Calculations with PBE, run in CP2K, can tell us at which biaxial strain in the (10-10) plane the minimum direct gap of Ca2TeSe (R-3m) comes to 2.288 eV, within a tolerance of 0.010 eV. It helps to keep in mind that the calculations cover just -3, -2, -1 and 0 %, and nothing beyond these settings.

A first calculation at −2 % yields 2.363 eV.

The value is above the target, but from one run we cannot yet tell which way the setting should change. A second run at −1 % gives 2.438 eV.

A linear estimate from the last two runs puts the target near −3.0 %. The nearest setting we can use is −3 %, and it yields 2.282 eV.

The target of 2.288 eV has now been reached closely enough, and the search finishes after three runs.